A target effective electron mass among crystals that contain tellurium

Which of these 10 crystals that contain tellurium has an effective electron mass of 0.20 mₑ, give or take 0.02 mₑ? We go through them one by one, computing the effective electron mass with PBEsol in Quantum ESPRESSO. From earlier calculations we already know the minimum direct gap of each candidate, which is listed here:

```
candidate,minimum direct gap (eV)
MgZn3Te4 (I-42m),1.427
Cs3AuTe (P6_3/mmc),2.013
Ta2Te2O9 (Fdd2),3.062
Zn3HgTe4 (P3m1),0.367
AlInCu2Te4 (I-4),0.538
Mg4TeSe3 (P3m1),1.593
Be3CdTe4 (Cm),1.734
Zn4TeSe2S (Pmm2),0.924
In6TeO12 (R-3),1.128
MgZn5Te6 (Pmm2),1.362
```

What guides the choice is a trend in earlier results for crystals that contain tellurium: where the minimum direct gap is larger, the effective electron mass is mostly larger too.

1. We start with Cs3AuTe, and its effective electron mass comes out as 0.58 mₑ.
2. The value lies above the target. A crystal with a smaller minimum direct gap should help, so Zn4TeSe2S (0.924 eV) is next, giving 0.10 mₑ.
3. The linear estimate from the last two results is a minimum direct gap of about 1.151 eV. Of those left, In6TeO12 is nearest, with 1.128 eV, and it comes out at 0.17 mₑ.
4. A straight line through the last two results puts the target at a minimum direct gap of about 1.215 eV. Among the candidates left, MgZn5Te6 comes nearest with 1.362 eV, and it gives 0.10 mₑ.
5. That went the wrong way: MgZn5Te6 takes us further from the target, which shows the minimum direct gap alone doesn't decide it. We keep going. We're below the target, so we pick Mg4TeSe3, whose minimum direct gap of 1.593 eV is larger. That gives 0.19 mₑ.

That matches the target of 0.20 mₑ, so this is the crystal the search was after.